To find the biaxial strain in the (001) plane giving Sr2ZrSnO6 (I4/m) a mean nearest-neighbour distance of 2.1740 Å (tolerance 0.0006 Å), a series of r2SCAN calculations was run in VASP. Calculations are available only at the following settings: 0, +0.75, +1.5 and +2.25 %.

At +0.75 %, the calculated value is 2.1775 Å. The last value is too high. Because stretching a crystal usually moves its atoms apart, the search moves to 0 %. The result there is 2.1739 Å. The result is within the tolerance, so no further runs are needed. Total: two runs.